Which biaxial strain in the (10-10) plane brings the mean nearest-neighbour distance of Li2AlGa2As (P3m1) to 2.6343 Å, within 0.0007 Å, was established by successive PBEsol calculations with GPAW 26.7.0. Calculations are available only at -1.5, 0, +1.5 and +3 %, so the search is confined to these settings.

Starting at 0 %, the calculation gives 2.6466 Å. Because stretching a crystal usually moves its atoms apart, a result that is too high points to the side of the range where -1.5 % lies, and the run at that setting gave 2.6343 Å. This is close enough to the target of 2.6343 Å, and the search ended after two runs.